Matching a band gap within crystals of space group C2/m

Target: a band gap of 0.548 eV ± 0.100 eV, among 11 crystals of space group C2/m. Each band gap is calculated individually with PBE in VASP. The geometries used here were relaxed with PBE+D3(BJ) in a separate step. The mean atomic mass of each candidate is already known:

\begin{tabular}{lr}
\hline
candidate & mean atomic mass (u) \\
\hline
BiSbS3 & 85.4 \\
CdHgCl4 & 75.8 \\
Hg6Si2O7 & 91.4 \\
ZnCdCl4 & 53.3 \\
GaInSe2 & 85.6 \\
MgCdCl4 & 46.4 \\
HfTeSe & 128.4 \\
Sn3Se2S4 & 71.4 \\
ZrSnN2Cl2 & 51.5 \\
Ni2CuI6 & 104.7 \\
NbS2Cl2 & 45.6 \\
\hline
\end{tabular}

In earlier results for crystals of space group C2/m, the band gap is mostly smaller where the mean atomic mass is higher. The search relies on this within these crystals.

For MgCdCl4, the first candidate, the calculated band gap is 3.922 eV. Above the target, so the search turns to a higher mean atomic mass. Ni2CuI6, at 104.7 u, yields 0.000 eV. Joining the last two results by a straight line gives a mean atomic mass of about 96.6 u. Hg6Si2O7, with 91.4 u, is nearest among those left and yields 1.447 eV. Status: no hit. The results collected so far and the search rule narrow the mean atomic mass of the wanted crystal to between 91.4 u and 104.7 u. None of the candidates not yet run lies inside this window. The closest value was 0.000 eV, for Ni2CuI6.